# Pressure and the volume per atom of ZrNi2 (cubic Laves)

The question addressed here is at which pressure the volume per atom of ZrNi2 (cubic Laves) comes to 13.16 Å³, allowing a deviation of 0.02 Å³. Calculations with EAM, run in LAMMPS 22 Jul 2025, are used to answer it. Because runs are possible only at 0, 1.5, 3 and 6 GPa, any setting outside this list lies beyond what the data set can address.

The initial run is made at 1.5 GPa and gives 13.28 Å³. The result up to here was too high. Given that pressure lowers the volume per atom, the appropriate next setting was 3 GPa, and it gave 13.15 Å³. This is within the tolerance of the target, so the search ended here after two runs.